## Finding the biaxial strain in the (0001) plane that gives MnSnO3 (R-3) a chosen in-plane stress

For MnSnO3 (R-3), the in-plane stress is to reach 4.71 GPa, within 0.90 GPa. The biaxial strain in the (0001) plane needed for this is found with rigid-ion Morse calculations in LAMMPS 22 Jul 2025. Runs are available only at -3, -1.5, +1.5 and +3 %.

At −1.5 %, the first run gives −4.75 GPa. The result so far is too low. Since more stretching needs more tensile stress, the next setting is +3 %. It gives 8.59 GPa. A straight line through the last two points crosses the target at about +1.7 %. The run at +1.5 %, the nearest setting, gives 4.43 GPa. That is within the tolerance, so no further run is needed.